The density of Pd4S5F3 (Imm2) is to be brought to 5.52 g/cm³, within 0.05 g/cm³, by choosing the pressure. Each run is a PBE calculation in Quantum ESPRESSO. Calculations can only be run at the following settings: 0, 3, 6, 9 and 12 GPa.

Starting at 0 GPa, the calculation gives 4.45 g/cm³. The value so far is too low. Since pressure raises the density, the next setting to try is 6 GPa, which gives 5.54 g/cm³. That lies within the tolerance, and the search is complete after two runs. Interpolation between the runs puts the exact value of 5.52 g/cm³ at about 5.89 GPa.